### On the strain along [010] under uniaxial stress required for a prescribed uniaxial stress of SiGe (Pm)

We determine the strain along [010] under uniaxial stress at which the uniaxial stress of SiGe (Pm) reaches 1.1 GPa to within 0.2 GPa, using Tersoff calculations performed with LAMMPS 22 Jul 2025. Calculations could be carried out only at -1.6, -0.8, +0.8 and +1.6 %.

We begin at -1.6 %, which gives -2.3 GPa. The current value is too low. As more stretching needs more tensile stress, the appropriate next setting is +0.8 %, for which the calculation returned 1.2 GPa. This value lies within the tolerance, and the search therefore ends after two runs. From the interpolated results, exactly 1.1 GPa corresponds to a setting of about +0.731 %.